The goal is a crystal with a transverse speed of sound of 3.01 km/s, within 0.08 km/s, from among 11 crystals of space group Pmm2. Each candidate is computed separately using PET-OMat-S in UPET. The mean nearest-neighbour distance of each candidate is known from earlier calculations and is listed below.

```
candidate    mean nearest-neighbour distance (Å)
HfTiCuBi3                                  2.934
ZnAg2Au                                    2.848
Zn3Ga2Ag3                                  2.781
VRe3P4                                     2.401
TiCo3Ni3W                                  2.512
Hg4TeSeS2                                  2.664
CuRu3                                      2.613
Ta3Nb3C2N4                                 2.228
Ti2Ta2Si3Ge                                2.603
MnCo2Ni4Ru                                 2.520
Al5GaAs5P                                  2.450
```

Among crystals of space group Pmm2, a larger mean nearest-neighbour distance has mostly gone with a lower transverse speed of sound in earlier results. The choice of candidates follows this.

Starting with Zn3Ga2Ag3, the result is 1.57 km/s. This is too low, so a crystal with a smaller mean nearest-neighbour distance is next: Al5GaAs5P, with 2.450 Å. It gives 3.34 km/s. Joining the last two results by a straight line gives a mean nearest-neighbour distance of about 2.512 Å for the target. TiCo3Ni3W, whose mean nearest-neighbour distance is 2.512 Å, is the nearest remaining choice and gives 3.29 km/s. Since the value is too high, the search moves to a larger mean nearest-neighbour distance. Ti2Ta2Si3Ge, with 2.603 Å, gives 2.68 km/s. A straight line through the last two results puts the target at a mean nearest-neighbour distance of about 2.554 Å. Of the remaining candidates, MnCo2Ni4Ru is nearest, with 2.520 Å. It gives 3.01 km/s. This crystal fulfils the condition. The search ends after five runs.